### Screening crystals of space group P3m1 for a target transverse speed of sound

Among 14 crystals of space group P3m1, we searched for one with a transverse speed of sound of 1.95 km/s, within 0.10 km/s, calculating one candidate at a time with UPET 0.3.1 at the PET-OMat-S level.

The mean nearest-neighbour distance of each candidate is known from earlier calculations and is listed in the following table.

```
candidate    mean nearest-neighbour distance (Å)
CoNi2PtSi2                                 2.379
InNiAgPd                                   2.677
V2CoNi2Si4                                 2.347
Zn8Te3Se4S                                 2.507
NbAlC2                                     2.056
Co2NiIr                                    2.493
Hg3TeSe2                                   2.737
MnCoNi2                                    2.457
Al3Sb2As                                   2.596
ZrTi3Re8                                   2.709
AlGaBP3                                    2.177
Zn5HgTe4Se2                                2.602
Ga6SbP5                                    2.407
TaNbN                                      2.183
```

Since earlier results for crystals of space group P3m1 show that a larger mean nearest-neighbour distance mostly goes with a lower transverse speed of sound, the candidates are chosen with this in mind.

1. For the first candidate, CoNi2PtSi2, the calculation gives 2.38 km/s.
2. With the result above the target, we turned to MnCoNi2, whose mean nearest-neighbour distance of 2.457 Å is larger, and found 3.16 km/s.
3. Contrary to the rule of thumb, the result for MnCoNi2 moved away from the target, which shows that the mean nearest-neighbour distance alone does not determine the outcome. Being too high, this led us to a candidate with a larger mean nearest-neighbour distance, namely Hg3TeSe2 (2.737 Å), for which the calculation gives 1.35 km/s.
4. On a linear estimate from the two most recent results, the target corresponds to a mean nearest-neighbour distance near 2.644 Å. The closest remaining candidate is InNiAgPd, at 2.677 Å. Its result is 1.64 km/s.
5. A linear estimate from the last two results places the target near a mean nearest-neighbour distance of 2.613 Å. The closest remaining candidate is Zn5HgTe4Se2, with 2.602 Å. It gives 1.87 km/s.

As this value agrees with 1.95 km/s within the tolerance, this is the crystal sought, and the search ends here.